For Al3GaSb2As2 (Pm), the question was at which strain along [010] under uniaxial stress its mean nearest-neighbour distance would equal 2.5203 Å, within 0.0006 Å. It was answered with PBEsol calculations run in VASP 6.6.1. No runs were possible at settings other than -1, 0, +1 and +2 %.

The first calculation was done at −1 % and gave 2.5106 Å. The value so far was too low. Since stretching a crystal usually moves its atoms apart, the next run used +1 %, which gave 2.5186 Å. The step had been in the right direction but too short. A run at +2 %, further along, gave 2.5216 Å. The search ended without a match. Settings +1 % and +2 % are neighbours, and their results bracketed 2.5203 Å, yet both fell outside the tolerance. +2 % came closest at 2.5216 Å, and linear interpolation placed the target near +1.6 %.